The aim is to find, among 11 crystals of space group P2_13 that contain oxygen, one with a band gap of 5.75 eV, within a tolerance of 0.20 eV. The calculations use PBEsol in VASP 6.6.1 and are done one candidate at a time.

The table below lists the mean nearest-neighbour distance of each candidate, taken from earlier calculations.

```
candidate  mean nearest-neighbour distance (Å)
Hg3PClO4                                1.9162
NaIO3                                   1.9485
MoSeO                                   2.2339
Hg3PIO4                                 1.9533
HfSO                                    2.2243
SnSO                                    2.2965
ZrSeO                                   2.2885
NaClO3                                  1.6840
NaBrO3                                  1.8260
PbSeO                                   2.4320
Hg3PBrO4                                1.9313
```

Among crystals of space group P2_13 that contain oxygen, a larger mean nearest-neighbour distance has mostly gone with a smaller band gap in earlier results. We use this to pick the next candidate.

We start with NaIO3. Its band gap is 3.80 eV.

Since the value falls short of the target, NaClO3 was taken next because of its smaller mean nearest-neighbour distance of 1.6840 Å. The result is 5.62 eV.

This crystal is the one the search was for. It took two runs to find it.